Which of 10 films with (010) faces has an electron affinity of 4.53 eV within 0.08 eV? The electron affinity is calculated with vdW-DF in SIESTA 5.4.2, one candidate at a time. Before the calculations, each structure was relaxed with PBEsol. From earlier calculations, the candidates have the following band gaps.

```
candidate        crystal structure                               film  band gap (eV)
Al2CdSnSb4(010)                 Cm                              9.0 Å            0.4
Ta2O5(010)                    Pmmn                             13.0 Å            0.9
SiGe3F(010)                      –   13 Å, H-capped, F at the surface            0.4
SiGe3H(010)                      –   13 Å, H-capped, H at the surface            0.5
Al3GaS6(010)                    Cm                              3.6 Å            1.7
AlGa3SbAs3(010)                 Cm                              4.1 Å            1.6
SiGe3Cl(010)                     –  13 Å, H-capped, Cl at the surface            0.4
YVPb2O6(010)                  Amm2                              6.2 Å            2.3
SiGe3Br(010)                     –  13 Å, H-capped, Br at the surface            0.4
AlGaSe3(010)                    Cm                              5.7 Å            1.0
```

Previous results for films with (010) faces link a larger band gap mostly to a smaller electron affinity, and the choice is based on this. YVPb2O6(010) comes first and gives 2.64 eV. Since the result is too low, we turn to a smaller band gap and take AlGaSe3(010) (1.0 eV). It gives 4.29 eV. A straight line through the last two points gives a band gap of about 0.8 eV. We take Ta2O5(010), whose band gap of 0.9 eV is nearest among those left, and obtain 4.50 eV. The search therefore ends here, with this crystal as the one sought.